**Searching crystals of three elements for a target effective hole mass**

The question is which of the 11 crystals of three elements reaches an effective hole mass of 2.243 mₑ within 0.080 mₑ. Each candidate gets its own calculation with HISS in the unnamed code. All calculations start from structures relaxed with HSE06.

Earlier calculations provide the band gap of every candidate. The table shows them.

```
candidate         structure  band gap (eV)
PbTiO3                 P4mm           3.81
AgGaS2                 P3m1           2.21
In2GeTe               I-42d           0.66
Mg2V2O7                C2/m           4.84
MgWO4                  P2/c           5.72
MgHgTe2               I-42d           1.90
LuAlO3     cubic perovskite           5.50
MnWO4                  P2/c           3.79
MgTiO3                  R3c           5.97
SrB2C2               I4/mcm           1.14
Sr2MgSb2             Cmc2_1           1.62
```

Earlier results on crystals of three elements give a trend. Where the band gap is larger, the effective hole mass is mostly larger. The choice of candidate follows it. AgGaS2 goes first and gives 0.518 mₑ. The result is below the target, so a crystal with a larger band gap comes next. This is MgWO4, with 5.72 eV. Its result is 2.274 mₑ. Its value meets the target of 2.243 mₑ. This is the crystal that was looked for.